### Ga2In4As5P (C2): finding the biaxial strain in the (001) plane that gives the wanted mean nearest-neighbour distance

We want the mean nearest-neighbour distance of Ga2In4As5P (C2) to be 2.527 Å, give or take 0.001 Å. The setting we change is the biaxial strain in the (001) plane. Each run is a PBEsol calculation in VASP 6.6.1. Keep the available settings in mind. They are -0.75, 0, +0.75 and +1.5 %, and nothing in between.

At 0 %, the first run gives 2.522 Å.

With the value too low, we look to what we know: stretching a crystal usually moves its atoms apart. This points to +0.75 %, which gives 2.527 Å.

That falls within the tolerance. We are done after two runs.